Let's find the biaxial strain in its plane at which the ionisation energy of InSe (single layer) hits 5.989 eV, within 0.009 eV. We use Quantum ESPRESSO with PBEsol for each run. Keep in mind that runs are possible only at -1.5, -0.75, 0, +0.75 and +1.5 %, and at no other setting.

A first run at 0 % gives 6.009 eV.

That is too high, and from one run we can't tell which way to go. So we try -1.5 % as well, which gives 6.100 eV.

Since the last step went the wrong way, we try +0.75 % on the opposite side and get 5.966 eV.

We end up with 0 % and +0.75 %, two neighbouring settings whose results bracket 5.989 eV without either falling within the tolerance. The closer one is 0 %, at 6.009 eV. A straight line between them crosses the target at about +0.35 %.

Laid out in order, the runs look like this.

| strain (%) | ionisation energy (eV) |
|---|---|
| 0 | 6.009 |
| -1.5 | 6.100 |
| 0.75 | 5.966 |